Target: a volume per atom of 26.97 Å³ for SiGe4Sn3 (Cm), with a tolerance of 0.02 Å³. The setting to vary is the biaxial strain in the (001) plane, and the calculations use GFN1-xTB in tblite. The settings available for the runs are -1, -0.5, 0, +0.5 and +1 %, and no others.

At +1 %, the first result is 27.06 Å³.

The value so far is too high. Since stretching a crystal usually gives it more volume, we move to +0.5 %, which gives 26.96 Å³.

This meets the target of 26.97 Å³ within the tolerance. The search is complete.